Among 13 crystals that contain aluminium, we looked for one with a Young's modulus of 260 GPa, within 10 GPa. The Young's modulus was calculated with BEEF-vdW in VASP, candidate by candidate. Each candidate had a mean nearest-neighbour distance from previous calculations. These values are listed below.

| candidate | mean nearest-neighbour distance (Å) |
|---|---|
| Al4Co2RhRu (I4/mmm) | 2.5293 |
| Al4Co2AgRu (I4/mmm) | 2.5072 |
| Al2CuAgTe4 (I-4) | 2.6796 |
| TiAl (P4/mmm) | 2.8207 |
| Zr2AlB6 (R-3m) | 2.0111 |
| Sr2NbAlO6 (Fm-3m) | 2.1110 |
| AlFe (CsCl type) | 2.4914 |
| AlAgTe2 (I-42d) | 2.7127 |
| TiNbAl2 (P4/mmm) | 2.8324 |
| NbAlPb2O6 (Fm-3m) | 2.1299 |
| Ca2NbAlO6 (Fm-3m) | 2.0747 |
| Mg2AlAgSe4 (I-42m) | 2.5048 |
| AlGaIn2Sb4 (P-4m2) | 2.7709 |

The choice followed earlier results for crystals that contain aluminium. In these, the Young's modulus was mostly lower where the mean nearest-neighbour distance was larger.

1. First came Mg2AlAgSe4. Its Young's modulus was 45 GPa.
2. That was too low. So a crystal with a smaller mean nearest-neighbour distance came next: Zr2AlB6, with 2.0111 Å. It gave 435 GPa.
3. The result was above the target. We chose AlFe, whose mean nearest-neighbour distance was larger at 2.4914 Å. It gave 247 GPa.
4. Below the target. A crystal with a smaller mean nearest-neighbour distance was needed. We took Sr2NbAlO6 (2.1110 Å), which gave 257 GPa.

This crystal met the target of 260 GPa. The search ended.